Selecting a crystal by band gap among crystals that contain gallium

Among 13 crystals that contain gallium, a crystal with a band gap of 0.47 eV, within 0.10 eV, is sought. Each band gap comes from an LDA calculation in SIESTA 5.4.2, done one candidate after another. r2SCAN was used beforehand to relax the crystal structures.

For every candidate, the mean atomic mass is known in advance:

| candidate | structure | mean atomic mass (u) |
|---|---|---|
| Al2GaInO6 | Cm | 33.45 |
| Ga7BAs8 | Pm | 68.64 |
| GaIn3Te4 | Pmmm | 115.57 |
| AlGaIn2Sb4 | R3m | 101.67 |
| ScGaO3 | P6_3/mmc | 32.54 |
| Y2ScGaO6 | R3 | 38.85 |
| GaIn5Sb6 | P3m1 | 114.53 |
| ScAlGa2N4 | Pm | 33.43 |
| AlGa2InO6 | Cm | 37.72 |
| Ga8As5P3 | P2 | 64.08 |
| ScGaN2 | R-3m | 35.67 |
| TiGa3 | P4/mmm | 64.26 |
| Ga2In3As5 | R3m | 85.85 |

In earlier results for crystals that contain gallium, crystals with a higher mean atomic mass mostly show a smaller band gap, and the candidates are chosen accordingly.

For the first candidate, Ga2In3As5, the result is 0.00 eV.

Ga7BAs8 follows, as its mean atomic mass of 68.64 u is lower and the last result was too low. The result is 0.44 eV.

That value lies within the tolerance, and the search among crystals ends here after two runs.